Suppose we need the mean nearest-neighbour distance of TiAu4 (I4/m) to be 2.801 Å, to within 0.001 Å. At which biaxial strain in the (110) plane does that happen? Calculations with PBEsol in the unnamed code can tell us. For this question, the allowed settings are 0, +0.8, +1.6 and +2.4 %. A run at any other setting is not possible.

The first calculation, at 0 %, gives 2.788 Å. So far the value is too low. Since stretching a crystal usually moves its atoms apart, the next setting should lie on the side this points to, so we try +0.8 %. It gives 2.795 Å. A straight line through the last two runs reaches the target at about +1.49 %. The nearest available setting is +1.6 %, which gives 2.802 Å. Since this lies within the tolerance, no further runs are needed.

Here is a summary of all the runs, arranged in the order in which they were performed.

```
strain (%)  mean nearest-neighbour distance (Å)
0                                         2.788
0.8                                       2.795
1.6                                       2.802
```